Finding the biaxial strain in the (0001) plane that sets the mean nearest-neighbour distance of HfAsI (P3m1)

The aim is to find the biaxial strain in the (0001) plane at which HfAsI (P3m1) has a mean nearest-neighbour distance of 2.733 Å within 0.001 Å, using PBE+D3(BJ) calculations in GPAW. Runs are available only at -2, -1, 0, +1 and +2 %.

A first calculation at 0 % yields 2.739 Å. Because stretching a crystal usually moves its atoms apart, a value that is too high calls for a move toward -1 %. That run gives 2.732 Å. The value falls inside the tolerance, and the search ends here. The exact target of 2.733 Å would lie near -0.86 %, judging by interpolation between runs.